The volume per atom of WMo (Pmmm) should come to 15.1 Å³, within 0.1 Å³. The question is which biaxial strain in the (100) plane achieves this, and MACE-MPA-0 calculations in MACE 0.3.16 settle it. The calculations could be run only at -4.5, -3, -1.5 and 0 %.

We start at 0 %. The result is 15.8 Å³. The result is too high. Basic physics says that stretching a crystal usually gives it more volume. This makes −3 % the sensible next setting. It returns 15.3 Å³.

A straight line through the last two runs reaches the target at about −4.2 %. The nearest available setting is −4.5 %, which gives 15.1 Å³. That counts as a match for 15.1 Å³. The search stops after three runs.